This search went through 10 crystals that contain sulfur to find one with a band gap of 1.389 eV, within 0.040 eV, with the band gap obtained for each candidate in turn from HSE06@PBE calculations in GPAW 26.7.0. All structures used here had first been relaxed with r2SCAN+D3(BJ). For all candidates, the mean atomic mass was available in advance, as listed in the following table.

| candidate | structure | mean atomic mass (u) |
|---|---|---|
| W2Se3S | Pm | 106.11 |
| ZrPtSe2S2 | Pm | 84.73 |
| SnSeS | P6_3mc | 76.58 |
| HfS3 | P2_1/m | 68.67 |
| InS | R3m | 73.44 |
| Al4TeSeS2 | P3m1 | 47.33 |
| In6Se5S | Cm | 92.99 |
| W3MoTe2S6 | Pm | 91.25 |
| In8Te2Se3S3 | Cm | 94.18 |
| SF6 | Im-3m | 20.86 |

Previous results for crystals that contain sulfur pointed to a smaller band gap in those with a higher mean atomic mass, and this served as the guide for the search.

The search began with ZrPtSe2S2. Its band gap was calculated as 0.984 eV. Because the last result was too low, SnSeS, with a lower mean atomic mass of 76.58 u, was calculated next and gave 1.407 eV. This crystal met the requirement, and no further candidates were checked.